Biaxial strain in the (001) plane as a control on the band gap of ScInSiGeO7 (P1)

At which biaxial strain in the (001) plane would the band gap of ScInSiGeO7 (P1) come to 5.86 eV, within 0.01 eV? We answered this with PBE0 runs in VASP. The geometries used here came from an earlier relaxation with r2SCAN. The available runs covered -1, -0.5, 0, +0.5 and +1 % and no other settings.

The first run, at 0 %, gave 5.89 eV. The value was above the target, and the direction was not yet known, so we tried +0.5 % next. This gave 5.86 eV. This met the target of 5.86 eV within the tolerance after two runs in total.